Among 15 crystals of space group P-3m1, which has a formation energy of −0.555 eV/atom, within 0.050 eV/atom? We calculate the formation energy for one candidate after another with optB86b-vdW in VASP. From earlier calculations, the candidates have the following volume per atom:

```json
[
  {"candidate": "ReWS4", "volume per atom (Å³)": 17.780},
  {"candidate": "ZrHf", "volume per atom (Å³)": 22.362},
  {"candidate": "TiAlWC", "volume per atom (Å³)": 13.427},
  {"candidate": "Zr3C2N", "volume per atom (Å³)": 12.657},
  {"candidate": "NiPdSn2", "volume per atom (Å³)": 18.612},
  {"candidate": "Ti3C2N", "volume per atom (Å³)": 9.877},
  {"candidate": "SrAl2Si2", "volume per atom (Å³)": 22.458},
  {"candidate": "Mn3CdTe4", "volume per atom (Å³)": 24.323},
  {"candidate": "Mo2TeSe3", "volume per atom (Å³)": 21.627},
  {"candidate": "Y3Mg2Sn", "volume per atom (Å³)": 26.081},
  {"candidate": "Re2TeSe3", "volume per atom (Å³)": 21.233},
  {"candidate": "Hf3C2N", "volume per atom (Å³)": 12.146},
  {"candidate": "Y3Mg2Al", "volume per atom (Å³)": 25.295},
  {"candidate": "ZnGa2Ni", "volume per atom (Å³)": 15.959},
  {"candidate": "WSnS4", "volume per atom (Å³)": 20.087}
]
```

Earlier results for crystals of space group P-3m1 show that those with a larger volume per atom mostly have a higher formation energy. This guides the choice of the next candidate.

A first calculation, for Y3Mg2Al, yields a formation energy of −0.235 eV/atom.

The value exceeds the target, so the choice moves to a smaller volume per atom. Mo2TeSe3 (21.627 Å³) gives −0.556 eV/atom.

This is the required crystal. The search took two runs.